Searching among films with (100) faces that contain gold for a prescribed density of states near the Fermi level

This search targets a density of states near the Fermi level of 0.27 states/eV per atom, within 0.02 states/eV per atom, among 14 films with (100) faces that contain gold. Each candidate is calculated separately with PBEsol in the unnamed code. The table lists the mean nearest-neighbour distance for every candidate, taken from previous calculations.

| candidate | crystal structure | film | mean nearest-neighbour distance (Å) |
|---|---|---|---|
| Nb8Au(100) | I4/mmm | 14.5 Å | 2.7631 |
| CoAuSi2(100) | Pmn2_1 | 3.5 Å | 2.2173 |
| InNi2AuPd2Sb2(100) | – | 7 Å, Au at the surface | 2.5012 |
| InAu3BiSb(100) | P2_1/m | 14.8 Å | 2.7752 |
| Sr3Zn3Ag4Au11(100) | – | 11 Å, Ag at the surface | 2.7728 |
| Ag8Au(100) | I4/mmm | 17.2 Å | 2.8252 |
| Cu2AuSn3(100) | C2/m | 10.9 Å | 2.6220 |
| AuSn2Sb2(100) | Aea2 | 6.6 Å | 2.7362 |
| SrZnAu5(100) | I-4m2 | 3.6 Å | 2.7658 |
| LaCuAuGe2(100) | I-4m2 | 4.3 Å | 2.5827 |
| CuAuSn8(100) | C222 | 12.9 Å | 2.7001 |
| NiAg4AuSn2(100) | – | 9 Å, Au at the surface | 2.7730 |
| AgAu2Pt3(100) | C2 | 7.0 Å | 2.7458 |
| AgAu3(100) | I4/mmm | 6.1 Å | 2.8325 |

For films with (100) faces that contain gold, a lower density of states near the Fermi level has mostly been found together with a larger mean nearest-neighbour distance, and the selection relies on this. For AuSn2Sb2(100), the first candidate, the density of states near the Fermi level comes out as 0.59 states/eV per atom. The result exceeds the target. We turn to Ag8Au(100), whose mean nearest-neighbour distance is larger at 2.8252 Å, and obtain 0.34 states/eV per atom. The value is too high. Next comes AgAu3(100), with a larger mean nearest-neighbour distance of 2.8325 Å, giving 0.27 states/eV per atom. No further candidates need to be examined, since this crystal meets the tolerance.